# Locating a target volume per atom for Sc4InN5 (R-3m) by scanning the biaxial strain in the (0001) plane

For Sc4InN5 (R-3m), the biaxial strain in the (0001) plane giving a volume per atom of 11.21 Å³ within 0.03 Å³ is sought through PBEsol calculations in VASP 6.6.1. The accessible settings are limited to -1.5, -0.75, 0, +0.75 and +1.5 %.

The first run, at 0 %, gives 11.47 Å³. Because stretching a crystal usually gives it more volume, a result that is too high points to -0.75 % as the next setting. This run gives 11.34 Å³. The linear estimate from the last two runs is about -1.50 %. At -1.5 %, nearest to it, the result is 11.21 Å³. The result agrees with the target of 11.21 Å³ within the tolerance, and the search is complete.